Using PBEsol in VASP, we search for the biaxial strain in the (001) plane at which the density of ZrSi2 (Cmcm) equals 4.923 g/cm³, give or take 0.007 g/cm³. Calculations are available only at -1, -0.5, 0, +0.5 and +1 %, so the answer has to be one of these settings.

Starting at +0.5 %, we find 4.959 g/cm³.

Because stretching a crystal usually lowers its density and the current value is too high, the search moves to +1 %. The result there is 4.924 g/cm³.

This is within the tolerance, so the search ends here.